The biaxial strain in the (11-20) plane that gives ScAl2InO6 (R3) a chosen strain normal to the plane

The task is to find the biaxial strain in the (11-20) plane that brings the strain normal to the plane of ScAl2InO6 (R3) to 1.378 %, within 0.100 %. Each run uses PBEsol in the unnamed plane-wave code. Only the settings -2, -1, +1 and +2 % are available for this search.

A first run at +1 % returns -0.699 %. So far the result is too low, and a crystal that is stretched in a plane usually gets thinner across it. The next run therefore uses -2 % and yields 1.407 %. This result is close enough to 1.378 %, and the search ends after two runs.